r2SCAN calculations in VASP 6.6.1 are run one candidate at a time to find which of 10 crystals that contain indium has a mean nearest-neighbour distance of 2.493 Å, within 0.020 Å.

Below, the known mean atomic mass is given for each candidate.

```json
[
  {"candidate": "AlGa2In2P5", "structure": "R3m", "mean atomic mass (u)": 55.09},
  {"candidate": "NbInO4", "structure": "Cmmm", "mean atomic mass (u)": 45.29},
  {"candidate": "InFeO3", "structure": "cubic perovskite", "mean atomic mass (u)": 43.73},
  {"candidate": "GaIn3N4", "structure": "Pc", "mean atomic mass (u)": 58.78},
  {"candidate": "La2In2N3F3", "structure": "Pm", "mean atomic mass (u)": 60.65},
  {"candidate": "Ga2In3As3P2", "structure": "R3m", "mean atomic mass (u)": 77.06},
  {"candidate": "AlGaIn2S6", "structure": "R3", "mean atomic mass (u)": 51.87},
  {"candidate": "In2B3As5", "structure": "Imm2", "mean atomic mass (u)": 63.67},
  {"candidate": "AlGaIn2AsP3", "structure": "Amm2", "mean atomic mass (u)": 61.77},
  {"candidate": "ScAl6Ga4InN12", "structure": "P1", "mean atomic mass (u)": 32.03}
]
```

Among crystals that contain indium, a higher mean atomic mass has mostly gone with a larger mean nearest-neighbour distance in earlier results. The search uses this as a guide. Starting with In2B3As5, the mean nearest-neighbour distance comes out as 2.212 Å. Ga2In3As3P2 follows, as its mean atomic mass of 77.06 u is higher and the last result was too low. The result is 2.484 Å. That value lies within the tolerance, and the search among crystals ends here after two runs.